For InP (zinc blende), the mean nearest-neighbour distance should reach 2.553 Å, within 0.002 Å. The biaxial strain in the (110) plane needed is found with PBEsol in Quantum ESPRESSO. Calculations are available only at -2, -1, 0, +1 and +2 %.

A first run at -2 % yields 2.518 Å. So far the result is too low, and stretching a crystal usually moves its atoms apart. The search therefore continues with -1 %, giving 2.532 Å. Right direction, not far enough: the next run, at 0 %, gives 2.547 Å. Since the last step fell short, the search moves on to +1 %, which gives 2.553 Å. This meets the target of 2.553 Å within the tolerance after four runs.